Number of layers and the ionisation energy of AlCl3 (C2/m)

This search looked for the number of layers that brought the ionisation energy of AlCl3 (C2/m) to 8.881 eV, within 0.007 eV, using HSE06@PBE calculations in GPAW. The crystal structures had been relaxed with r2SCAN+D3(BJ) before these calculations. Runs were possible only at 1, 2, 3 and 4 layers.

At 3 layers, the first result was 8.771 eV. The value fell short of the target, and one run alone gave no direction. A run at 4 layers followed and gave 8.751 eV.

The direction proved wrong, and the search went to 2 layers on the other side, where the value was 8.811 eV. This moved toward the target without reaching it, so the search continued in the same direction to 1 layer, which gave 8.884 eV. The result matched the target of 8.881 eV within the tolerance, and no further runs were made.